Identification of a crystal with a prescribed band gap among crystals that contain carbon

A band gap of 1.29 eV, within 0.10 eV, is sought among 10 crystals that contain carbon. For this purpose, the candidates are calculated individually with Quantum ESPRESSO 7.5 at the PBE+D3 level. Earlier calculations provide the mean nearest-neighbour distance of every candidate, as summarised in the table below.

| candidate | structure | mean nearest-neighbour distance (Å) |
|---|---|---|
| Si5C3 | P-43m | 1.990 |
| BC2N | Pmm2 | 1.548 |
| NaZnCO3F | P-6m2 | 1.642 |
| Sn5C3 | P-43m | 2.346 |
| RbZnCO3F | P-6m2 | 1.736 |
| GeSiC2 | P-4m2 | 1.920 |
| SiC | zinc blende | 1.890 |
| CdCO3 | R-3c | 1.501 |
| KZnCO3F | P-6m2 | 1.695 |
| ZnCO3 | R-3c | 1.461 |

The choice of the next candidate was guided by earlier results for crystals that contain carbon, according to which the band gap mostly falls as the mean nearest-neighbour distance rises.

1. For Si5C3, the first candidate, the band gap is calculated to be 0.00 eV.
2. This result is too low, so a crystal with a smaller mean nearest-neighbour distance is taken next: KZnCO3F, with a mean nearest-neighbour distance of 1.695 Å. It gives 1.27 eV.

This crystal is thus the one sought, and no further candidates were calculated. In total, two runs were made.